Target: a band gap of 2.6 eV, within 0.1 eV, among 8 crystals of space group Pmm2. Each candidate is calculated in turn with PBE0@PBE in GPAW. A separate LDA relaxation preceded these calculations. The mean atomic mass of each candidate is already known and is listed below.

```
candidate,mean atomic mass (u)
AlGaIn2Sb4,101.7
AlGaIn2As4,78.3
BeCdTeSe,82.0
ZnCdTeSe,96.1
NbPb2BiO6,81.2
ZrSnPb2O6,72.0
LaNbPb2O6,74.2
AlGaIn2P4,56.3
```

Previous results for crystals of space group Pmm2 indicate that a higher mean atomic mass mostly comes with a smaller band gap. Candidates were chosen with this in mind.

1. First candidate: ZrSnPb2O6. Result: 4.1 eV.
2. Since the last value exceeds the target, a candidate with a higher mean atomic mass is chosen. ZnCdTeSe (96.1 u) gives 2.1 eV.
3. The value lies below the target. A lower mean atomic mass is therefore sought, and BeCdTeSe, at 82.0 u, gives 2.6 eV.

This crystal matches the target, so the search is stopped. Total: three runs.